The minimum direct gap across crystals of three elements: a search for one value

We search 15 crystals of three elements for a minimum direct gap of 0.66 eV, within 0.10 eV, calculating one candidate at a time with LDA in GPAW 26.7.0.

From earlier calculations, each candidate has the following mean nearest-neighbour distance:

\begin{tabular}{lr}
\hline
candidate & mean nearest-neighbour distance (Å) \\
\hline
Al4As3P (P-43m) & 2.398 \\
Mg2ZnO3 (P-3m1) & 2.081 \\
NaBiO3 (R3c) & 2.105 \\
PbTiO3 (Amm2) & 1.973 \\
Ca2AsBr (R-3m) & 2.903 \\
AlIn3As4 (I-42m) & 2.506 \\
Ca2GeO4 (I4/mmm) & 1.963 \\
WMoO4 (P-6m2) & 2.008 \\
CaMoO4 (I4\_1/a) & 1.858 \\
LuBS3 (R-3c) & 1.970 \\
NaMgSb (P4/nmm) & 2.928 \\
ScGaO3 (R3m) & 2.003 \\
GeSnO4 (I4\_1/a) & 1.833 \\
Ga2BP3 (I-4m2) & 2.186 \\
Ag2ICl (P3m1) & 2.568 \\
\hline
\end{tabular}

For crystals of three elements, earlier results link a larger mean nearest-neighbour distance to a smaller minimum direct gap in most cases. We let this steer the search.

We begin the search with WMoO4 and obtain 1.32 eV.

That is too high, so we turn to a crystal with a larger mean nearest-neighbour distance: Ga2BP3, with 2.186 Å. It gives 0.51 eV.

Linear estimate: a mean nearest-neighbour distance of about 2.153 Å. Among the remaining crystals, NaBiO3 (2.105 Å) comes nearest, and its result is 0.72 eV.

This is the crystal we are looking for, so the search stops here.